At which share of Mo replaced by Pb does the lattice parameter b of WMo2 (C2/m) reach 4.4967 Å, within 0.0020 Å? Calculations with PET-MAD-S 1.6 in UPET answer this. Runs can only be done at 0, 4.17, 6.25 and 25 %. Nothing in between is available.

The search begins at 6.25 %, with a result of 4.5031 Å. The value is above the target. To find the direction, a second run is made at 0 %, giving 4.4825 Å. The linear estimate from the last two runs puts the target near 4.3 %. We run at 4.17 %, the closest setting, and obtain 4.4974 Å. This meets the tolerance, which ends the search after three runs.